# A search of crystals of space group Fm-3m for a specified formation energy

Using SevenNet-0 in SevenNet 0.13.0, the formation energy is calculated for one candidate after another, in order to find which of 14 crystals of space group Fm-3m reaches -0.812 eV/atom within 0.080 eV/atom. The table below lists the mean nearest-neighbour distance of each candidate, as obtained in earlier calculations.

| candidate | mean nearest-neighbour distance (Å) |
|---|---|
| Rb2HfCl6 | 2.731 |
| La2ZrFeS6 | 2.467 |
| K2NbSbO6 | 2.188 |
| Rb2TeBrF6 | 2.426 |
| ScTaSn2O6 | 2.184 |
| KSbF6 | 2.010 |
| Cs2CuAsCl6 | 2.780 |
| ScPb2BiO6 | 2.255 |
| RbLi2BiI6 | 3.380 |
| Na3ScF6 | 2.228 |
| K3LaBr6 | 3.212 |
| Y2TiAlO6 | 2.024 |
| Ca2ZrRuO6 | 2.159 |
| Zr3SnO4F6 | 2.212 |

The choice is guided by earlier results for crystals of space group Fm-3m: where the mean nearest-neighbour distance is larger, the formation energy is mostly higher as well. The first crystal calculated is Y2TiAlO6, with a result of -3.066 eV/atom. The value is too low. Taking K3LaBr6 next, whose mean nearest-neighbour distance is 3.212 Å and thus larger, gives -1.912 eV/atom. Since the value is too low, a candidate with a larger mean nearest-neighbour distance is chosen, namely RbLi2BiI6 (3.380 Å). The calculation gives -0.759 eV/atom. The search is thus complete: this crystal meets the requirement within the tolerance.